Which of the films with (0001) faces meets the ionisation energy requirement

This memo describes a search among 11 films with (0001) faces for a crystal whose ionisation energy is 6.78 eV, within 0.20 eV. Each candidate is calculated in turn with LAK in VASP 6.6.1. All calculations used structures that had been relaxed beforehand with PBEsol. For each candidate, the band gap has been calculated before. These values are collected in the table below.

| candidate | crystal structure | film | band gap (eV) |
|---|---|---|---|
| Ge4Cl(0001) | – | 13 Å, H-capped, Cl at the surface | 0.76 |
| Na3Bi(0001) | P6_3/mmc | 19.3 Å | 0.15 |
| Ge4H(0001) | – | 13 Å, H-capped, H at the surface | 0.85 |
| GeO2(0001) | P3_121 | 9.5 Å | 4.33 |
| SiO2(0001) | P3_121 | 12.7 Å | 4.26 |
| Ge3N4(0001) | P6_3/m | 7.7 Å | 1.33 |
| Si2SeO3(0001) | – | 7 Å, Se at the surface | 2.92 |
| Mg3P2(0001) | P-3m1 | 13.0 Å | 2.36 |
| Gd2SeO2(0001) | – | 12 Å, Se at the surface | 1.42 |
| Al2O3(0001) | R-3c | 10.8 Å | 5.58 |
| Gd2SO2(0001) | – | 12 Å, S at the surface | 2.62 |

Among films with (0001) faces, a larger band gap has mostly gone together with a higher ionisation energy in earlier results, and the search uses this to choose the next candidate.

We start with Mg3P2(0001), which gives 4.04 eV. Since the value is too low, the next choice is SiO2(0001), with a larger band gap of 4.26 eV. The result is 8.76 eV. From the last two results, a straight line reaches the target at a band gap of roughly 3.46 eV. The remaining candidate closest to this is Si2SeO3(0001), at 2.92 eV, and it gives 6.79 eV. The search ends with Si2SeO3(0001), whose value of 6.79 eV meets the target after three runs.